## Matching a desired minimum direct gap across crystals of space group P4/mmm

Among 8 crystals of space group P4/mmm, we searched for one with a minimum direct gap of 6.801 eV, within 0.200 eV, calculating one candidate at a time with GPAW 26.7.0 at the LDA level. The crystal structures used in these calculations had previously been relaxed at the PBEsol level.

The following table lists the mean atomic mass, already known, for each of the candidates.

\begin{tabular}{lr}
\hline
candidate & mean atomic mass (u) \\
\hline
Cs2LiBiBr6 & 96.1 \\
BaHf2SnO6 & 70.9 \\
BaTiAl2O6 & 33.5 \\
SrHf2SnO6 & 65.9 \\
RbKMg2F6 & 28.7 \\
BaHfAl2O6 & 46.6 \\
BaZrAl2O6 & 37.9 \\
RbNaMgF4 & 29.8 \\
\hline
\end{tabular}

Since earlier results for crystals of space group P4/mmm show that a higher mean atomic mass mostly goes with a smaller minimum direct gap, the candidates are chosen with this in mind. The search starts with BaZrAl2O6, which yields a minimum direct gap of 2.076 eV. Being too low, this led us to a candidate with a lower mean atomic mass, namely RbKMg2F6 (28.7 u), for which the calculation gives 7.241 eV. On a linear estimate, the target should be met at a mean atomic mass near 29.5 u. RbNaMgF4, with a mean atomic mass of 29.8 u, is the nearest of the remaining crystals and gives 4.907 eV. The search therefore concludes without finding a suitable crystal. According to the guiding rule and the values obtained so far, the mean atomic mass of the wanted crystal should lie between 28.7 u and 29.8 u, but every untried candidate lies outside this window. The nearest value, 7.241 eV, was found for RbKMg2F6.